We look among 12 films that contain magnesium for one with a surface energy of 0.24 J/m², within 0.06 J/m². The surface energy is calculated for one candidate at a time, with CHGNet 0.3.0 in the chgnet package.

For each candidate, the mean nearest-neighbour distance is known from earlier calculations. The values are as follows.

\begin{tabular}{lrrr}
\hline
candidate & crystal structure & film & mean nearest-neighbour distance (Å) \\
\hline
Mg6Te2SeS3(10-10) & P31m & 6.4 Å & 2.48 \\
MgZn3O4(010) & Amm2 & 7.9 Å & 1.92 \\
MgZn2CdO4(010) & Amm2 & 7.9 Å & 1.95 \\
Mg4PBr5(10-10) & P-62m & 20.4 Å & 2.59 \\
MgGeP2(110) & I-42d & 4.1 Å & 2.33 \\
MgAlGaO4(11-20) & R3m & 4.7 Å & 1.84 \\
Sr2MgWO6(100) & I4/m & 8.2 Å & 2.01 \\
Mg3ZnCd2Te6(010) & Cm & 13.6 Å & 2.74 \\
MgSnO3(11-20) & R-3 & 10.7 Å & 2.03 \\
MgTe2(111) & Pa-3 & 4.1 Å & 2.75 \\
MgTa2O6(001) & P4\_2/mnm & 13.8 Å & 1.94 \\
Mg5Te3Se2(100) & C2/m & 13.7 Å & 2.78 \\
\hline
\end{tabular}

This trend holds for films that contain magnesium in earlier results: a larger mean nearest-neighbour distance mostly means a lower surface energy. It guides the next choice.

The first candidate is Sr2MgWO6(100). Its surface energy comes out at 1.15 J/m². This is too high, so a crystal with a larger mean nearest-neighbour distance is next: Mg6Te2SeS3(10-10), with 2.48 Å. It gives 0.31 J/m². A straight line gives about 2.52 Å for the mean nearest-neighbour distance. Among the remaining crystals, Mg4PBr5(10-10) (2.59 Å) is nearest. The result is 0.07 J/m². The search ended without a match. The results so far and the search rule place the wanted mean nearest-neighbour distance between 2.48 Å and 2.59 Å. No untried candidate falls in that range. The closest result was that of Mg6Te2SeS3(10-10), at 0.31 J/m².